### A search for a set band gap across crystals of three elements

We calculate the band gap of 9 crystals of three elements one by one with PBEsol in ABINIT until one lands within 0.100 eV of 1.931 eV. These calculations use structures previously relaxed with PBE. The following table gives the mean atomic mass of every candidate.

```
candidate         mean atomic mass (u)
Mg2SiO4 (spinel)                    20
Zn5CdTe6 (P3m1)                    100
SrMg2N2 (P-3m1)                     33
LiNbS3 (R3c)                        39
AlGaO3 (R-3)                        29
ZrSO (P4/nmm)                       46
SiGe4Sn3 (P3m1)                     84
LaLuS3 (P3m1)                       82
YTaO4 (P2/c)                        56
```

The choice draws on earlier results for crystals of three elements: where the mean atomic mass is higher, the band gap is mostly smaller.

1. First, SiGe4Sn3 yields 0.000 eV.
2. Too low. The next choice is YTaO4, with a lower mean atomic mass of 56 u, and it returns 3.973 eV.
3. Too high. The next choice is LaLuS3, with a higher mean atomic mass of 82 u, and it returns 1.949 eV.

That result matches the target within the tolerance, and this crystal is the one the search looks for.